### Crystals of space group Amm2: locating a crystal with a prescribed effective hole mass

Among 13 crystals of space group Amm2, the aim was to find one with an effective hole mass of 1.749 mₑ within 0.070 mₑ. The effective hole mass was calculated for one candidate at a time with PBE in VASP. Earlier calculations had given the band gap of every candidate. These values are collected in the following table.

```
candidate   band gap (eV)
K5LiS6               1.37
NaLaHf2S6            0.89
Mg2Zn2TeS3           1.02
ZrSiPb2O6            2.39
ZrSiGe2O6            2.68
GaTlTeSe             0.53
ZrHf2MoO8            0.77
Zn3CdTe4             0.79
ZrSiSn2O6            2.04
Al2B2AsP3            0.37
KHf2AlS5O            1.07
KHf2BiO6             3.47
MgCd2HgSe4           0.32
```

Candidates were selected using the trend found earlier for crystals of space group Amm2: a larger band gap mostly came with a larger effective hole mass.

The search began with K5LiS6, which gave 2.224 mₑ. The result was too high, so a crystal with a smaller band gap was chosen next: ZrHf2MoO8, with a band gap of 0.77 eV. It gave 1.725 mₑ. With this result, the crystal that was looked for had been found.